The question here is which of 10 crystals that contain vanadium has a maximum atomic spin moment of 1.59 μB, within 0.05 μB. We calculate the maximum atomic spin moment one candidate at a time, with r2SCAN in the unnamed code. For reference, the candidates and their mean nearest-neighbour distances from earlier calculations are:

| candidate | mean nearest-neighbour distance (Å) |
|---|---|
| Ti3VO8 (P2/m) | 1.930 |
| V2Zn5In (C222) | 2.687 |
| VPt3 (Cu3Au type) | 2.756 |
| HfV3Co4 (Im-3m) | 2.568 |
| VO2 (C2/m) | 1.797 |
| SrVNiAs2 (I-4m2) | 2.593 |
| VSnO4 (Pmn2_1) | 1.926 |
| VPbO2 (R-3m) | 2.153 |
| VCrO3 (R3c) | 1.962 |
| SrVO3 (cubic perovskite) | 2.079 |

Previous results for crystals that contain vanadium show maximum atomic spin moment mostly increasing with mean nearest-neighbour distance, so the candidates are chosen with that in mind.

1. For VSnO4, the first candidate, we get 0.89 μB.
2. Since we fell short, the next choice is HfV3Co4, with a larger mean nearest-neighbour distance of 2.568 Å. Its result is 1.43 μB.
3. The result is below the target. Next is V2Zn5In, whose mean nearest-neighbour distance is larger at 2.687 Å, and it comes out at 2.25 μB.
4. A straight line through the last two results puts the target at a mean nearest-neighbour distance of about 2.591 Å. Of the candidates left, SrVNiAs2 comes nearest with 2.593 Å, and it gives 1.55 μB.

That matches 1.59 μB within the tolerance, so this crystal is the one, found after four runs.